To find out which biaxial strain in the (001) plane brought the density of TiNbAl2Co4 (P-4m2) to 6.971 g/cm³ (within 0.006 g/cm³), I did a series of calculations in Quantum ESPRESSO with PBE. Runs were possible at -1, -0.5, 0, +0.5 and +1 % and at no other settings.

At 0 %, the first result was 6.939 g/cm³. The result so far was too low, and stretching a crystal usually lowers its density. That pointed to -1 % as the next setting, which gave 7.005 g/cm³. A straight line through the last two runs reached the target at about -0.48 %. The nearest available setting was -0.5 %, which gave 6.971 g/cm³. That matched the target of 6.971 g/cm³ within the tolerance, so I stopped.